This search targets a Young's modulus of 175.03 GPa, within 7.00 GPa, among 12 crystals of space group R-3m. Each candidate is calculated separately with MACE-MPA-0 in MACE 0.3.16.

The table lists the mean nearest-neighbour distance for every candidate, taken from previous calculations.

| candidate | mean nearest-neighbour distance (Å) |
|---|---|
| LuSiO | 2.246 |
| LiPO2 | 2.121 |
| MnCdSe2 | 2.779 |
| TaCu | 2.776 |
| ZnPbSe2 | 2.814 |
| Co3Ni2Si10 | 2.312 |
| HfNb4C5 | 2.260 |
| CsCrS2 | 2.694 |
| KSbO2 | 2.496 |
| MgZn4O5 | 2.155 |
| Mg2ScAl3O8 | 1.959 |
| RbBiSe2 | 3.115 |

For crystals of space group R-3m, a lower Young's modulus has mostly been found together with a larger mean nearest-neighbour distance, and the selection relies on this.

1. The first candidate is TaCu, with a Young's modulus of 94.64 GPa.
2. To raise the result, the search moves to a smaller mean nearest-neighbour distance with KSbO2 (2.496 Å), which gives 84.31 GPa.
3. KSbO2 departs from the rule of thumb, as its result lies further from the target. Factors beyond mean nearest-neighbour distance play a role. Since the value lies below the target, we choose LuSiO, a crystal with a smaller mean nearest-neighbour distance (2.246 Å). It returns 200.31 GPa.
4. From a straight line through the latest two points, the target corresponds to a mean nearest-neighbour distance of about 2.300 Å. We calculate Co3Ni2Si10 (2.312 Å), the closest match, and obtain 172.52 GPa.

This is the crystal sought, and the search ends after four runs.